### Finding a crystal with a chosen formation energy among crystals that contain sodium

This search covers 12 crystals that contain sodium. The goal is a formation energy of -1.0403 eV/atom, within 0.1000 eV/atom. Candidates are calculated one at a time with PBEsol in Quantum ESPRESSO 7.5.

Previous calculations provide the volume per atom for all candidates. They are listed in the following table.

| candidate | structure | volume per atom (Å³) |
|---|---|---|
| CsRbNaScF6 | F-43m | 16.441 |
| NaLiTi4O8 | F-43m | 10.955 |
| Na6ZnSe4 | P6_3mc | 24.055 |
| NaAs3 | R-3m | 33.053 |
| NaLaTi2O6 | I-42m | 11.391 |
| Na2MoSnO6 | R-3 | 11.691 |
| Na2W3O9 | P-3m1 | 12.277 |
| Na2IrO3 | C2/m | 11.307 |
| Na2WSnO6 | R-3 | 11.716 |
| Na3LiCl4 | Pm-3m | 20.822 |
| NaWO3 | cubic perovskite | 11.715 |
| NaLi2LaBi2 | P-3m1 | 25.170 |

We know something about crystals that contain sodium from earlier results. Their volume per atom and formation energy mostly rise together. So a candidate with a larger volume per atom likely has a higher formation energy. We start with CsRbNaScF6. The result is -3.3357 eV/atom. The result is below the target. The next candidate should have a larger volume per atom. We take NaAs3, whose volume per atom is 33.053 Å³. It gives 0.3789 eV/atom. A straight line through the last two results puts the target at a volume per atom of about 26.706 Å³. Of the remaining candidates, NaLi2LaBi2 comes nearest, with 25.170 Å³. It gives -0.7272 eV/atom. By a straight line through the last two results, we need a volume per atom of about 22.939 Å³. Na6ZnSe4 has 24.055 Å³, the nearest value left. Its result is -0.9930 eV/atom. The tolerance is met. We have found the crystal we were looking for.